### The formation energy of crystals of space group P4/mmm and a search for a set value

We search 14 crystals of space group P4/mmm for a formation energy of -1.28 eV/atom, allowing 0.09 eV/atom. One candidate at a time is calculated with RPA@r2SCAN in VASP. Before these calculations, all structures were relaxed with a different method, r2SCAN. For all candidates, the mean atomic mass is known in advance:

```
candidate  mean atomic mass (u)
CaNiO2                    32.69
MgCdO2                    42.18
CaCdO2                    46.12
SrCdO2                    58.01
Cr5Mo3                    68.48
In2SeS                    85.17
MgCdS2                    50.21
IrW                      188.03
RhW                      143.38
AlCu2Mo                   62.51
SrCaO2                    39.92
In2AsP                    83.88
CdSnS2                    73.81
CaCuO2                    33.91
```

Earlier results for crystals of space group P4/mmm show that those with a higher mean atomic mass mostly have a higher formation energy. This guides the choice of the next candidate.

First comes In2AsP, whose formation energy is -0.06 eV/atom. Above the target: the next choice is CaNiO2, with a lower mean atomic mass of 32.69 u, giving -2.03 eV/atom. Linear estimate for the mean atomic mass: about 52.18 u. The nearest remaining candidate, MgCdS2 at 50.21 u, gives -1.28 eV/atom. The match is within the tolerance, so the search over crystals is complete.